Target: a refractive index at 589 nm of 2.061, within 0.020. Candidates: 9 crystals of four elements. Each is calculated in turn with mBJ, using VASP. Structures had been relaxed with r2SCAN before these calculations. Each candidate's minimum direct gap, as found in earlier calculations, is given in the table.

| candidate | structure | minimum direct gap (eV) |
|---|---|---|
| Mg4ZnCdO6 | P-3m1 | 3.70 |
| AlGa4In3P8 | Pm | 1.78 |
| TaNbIn2O8 | P2 | 4.59 |
| Y2TaNbO8 | P2 | 4.53 |
| YScC3N6 | Cm | 3.20 |
| LuScC3N6 | Cm | 3.24 |
| ZrTiPb2O6 | P4/mmm | 2.41 |
| AlGa4In3N8 | Pm | 1.87 |
| Mg4ZnHgO6 | P-3m1 | 2.00 |

Earlier results for crystals of four elements show that those with a larger minimum direct gap mostly have a lower refractive index at 589 nm. This guides the choice. Starting with Y2TaNbO8, the calculation gives 2.084. Since the value is too high, the next candidate has a larger minimum direct gap: TaNbIn2O8, with 4.59 eV. Result: 2.050. This matches the target of 2.061, so this crystal is the one sought. The search ends after two runs.